Calculations with PBE, run in the unnamed plane-wave code, are used here to find which of 13 crystals of three elements has a volume per atom of 19.210 Å³, within a tolerance of 0.800 Å³, testing one candidate at a time.

The mean atomic mass needs no new calculation, since it is known for every candidate. Here it is.

```
candidate,mean atomic mass (u)
InSbO2 (P6/mmm),67.1
MgCd2Te3 (P3m1),105.3
Na4AlO (Immm),22.5
ZrGa3Ag (Pm-3m),81.7
MgZn4Te (I4/mmm),68.9
Si2Bi2S (P-3m1),101.2
BeRhS3 (cubic perovskite),41.6
Be2CdO3 (P-3m1),29.7
ZnCd2O3 (P3m1),56.4
Zn4Se3S (P3m1),66.3
InCu3O3 (P-6m2),50.5
ReBiH4 (F-43m),66.5
CdHg3Se4 (P-4m2),128.8
```

In earlier results for crystals of three elements, the mean atomic mass and the volume per atom have mostly risen together, so that a higher mean atomic mass meant a larger volume per atom. The search follows this trend.

First in line is Be2CdO3, with a result of 10.256 Å³.

To bring the value up toward the target, we take Zn4Se3S, with a higher mean atomic mass of 66.3 u. Its result is 22.691 Å³.

Following a straight line through the latest pair of results gives a mean atomic mass of about 56.1 u. At 56.4 u, ZnCd2O3 is the closest candidate left, and it gives 15.276 Å³.

That is where the search ends without a match. Judging by the results so far and the rule that guided the search, the crystal we are after should have a mean atomic mass between 56.4 u and 66.3 u, yet none of the candidates not yet tried falls in that range. The closest result, 22.691 Å³, came from Zn4Se3S.